The question here is the biaxial strain in the (001) plane at which Ta3Nb4Ru7 (P4mm) attains a density of states near the Fermi level of 1.01 states/eV per atom, within 0.01 states/eV per atom, and it is answered by calculations with PBE in VASP. Runs could be performed at 0, +0.75, +1.5 and +2.25 % and at no other settings.

A first calculation at +0.75 % gives 0.94 states/eV per atom. With the result too low and no direction yet known, a second run is made at 0 %, giving 0.91 states/eV per atom.

The last two runs, joined by a straight line, point to about +2.50 %. The closest available setting, +2.25 %, gives 1.03 states/eV per atom. The target lies between the results at +0.75 % and +2.25 %, so the next run is at +1.5 %, between the two. It gives 0.98 states/eV per atom. No setting met the target. The neighbouring settings +1.5 % and +2.25 % bracket the target of 1.01 states/eV per atom, but neither result falls within the tolerance. The closer of the two is +2.25 %, with 1.03 states/eV per atom, and a straight line between the two results reaches the target at about +1.95 %.